Which of 12 crystals of space group P3m1 has a minimum direct gap of 0.611 eV, to within 0.100 eV? To answer this, the minimum direct gap is calculated for one candidate at a time, with rSCAN in GPAW.

For each candidate, the mean nearest-neighbour distance is already known from previous calculations. These values are collected below.

| candidate | mean nearest-neighbour distance (Å) |
|---|---|
| InAlN2 | 1.950 |
| MgZn2S3 | 2.345 |
| In2AsP | 2.578 |
| YAl2GaN4 | 1.944 |
| Zn3Te2Se | 2.543 |
| Cd2TeSe | 2.701 |
| MgHgS2 | 2.485 |
| MgZnS2 | 2.360 |
| Zn2PI | 2.405 |
| MgCdS2 | 2.475 |
| MgZnO2 | 1.969 |
| GaAlAs2 | 2.457 |

For crystals of space group P3m1, previous results indicate that the minimum direct gap is mostly smaller where the mean nearest-neighbour distance is larger. The search makes use of this when choosing the next crystal.

1. We start with Zn2PI. Its minimum direct gap is 1.208 eV.
2. That is too high, so the next candidate is a crystal with a larger mean nearest-neighbour distance: In2AsP, whose mean nearest-neighbour distance is 2.578 Å. It gives 0.517 eV.

Since this agrees with 0.611 eV, the crystal sought has been found, after two runs.